Using pressure to adjust the band gap of BaZrN2 (P4/nmm)

Our task is to find the pressure that brings the band gap of BaZrN2 (P4/nmm) to 1.178 eV, within 0.008 eV. Each trial is a calculation with BLYP, run in the unnamed plane-wave code. Runs can only be made at 0, 4, 8, 12 and 16 GPa.

Our first run is at 8 GPa. It yields 1.144 eV.
Too low. Since one run gives no direction, the next run is at 12 GPa, and it yields 1.107 eV.
Drawing a straight line through the last two results, we expect the target near 4.3 GPa. We run at 4 GPa, the closest setting available, and obtain 1.183 eV.
This meets the target of 1.178 eV within the tolerance. The search took three runs.